Matching a wanted elastic constant C13 among crystals that contain magnesium

There are 10 crystals that contain magnesium to choose from. We want one with an elastic constant C13 of 28 GPa, give or take 3 GPa. Each candidate is calculated in turn with PBEsol in VASP.

For each candidate, the formation energy comes from earlier calculations. They are listed here.

| candidate | structure | formation energy (eV/atom) |
|---|---|---|
| MgGeO3 | R-3 | -2.269 |
| MgPb2SeS2 | I4/mmm | -0.771 |
| MgAs2O6 | P-42_1m | -1.555 |
| MgZn2Te2Se | I-4m2 | -0.588 |
| MgHgTe2 | P6_3mc | -0.471 |
| MgTe | wurtzite | -0.823 |
| Mg5ZnO6 | P4/mmm | -2.586 |
| Mg3Zn2CdS6 | P3m1 | -1.062 |
| MgFeO2 | P4/mmm | -1.669 |
| MgZnSe2 | P-6m2 | -0.809 |

Among crystals that contain magnesium, a higher formation energy mostly goes with a lower elastic constant C13, according to earlier results. The search uses this to pick the next candidate. We start with MgPb2SeS2. The result is 22 GPa. That falls short. Next is MgTe, whose formation energy is lower at -0.823 eV/atom. The calculation yields 26 GPa. The result is within the tolerance of the target value. This crystal is the answer.